The task is to find the pressure at which NbN (rock salt) has a Fermi velocity of 8.488 ×10⁵ m/s, within 0.006 ×10⁵ m/s. The runs use PBEsol in VASP. Runs can be made only at 0, 1.5, 3 and 4.5 GPa. Settings in between cannot be run.

At 0 GPa, the first run gives 8.446 ×10⁵ m/s. A value that is too low at an end setting leaves one direction open. The search takes that direction. 1.5 GPa gives 8.485 ×10⁵ m/s. That meets the tolerance, and the search stops after two runs.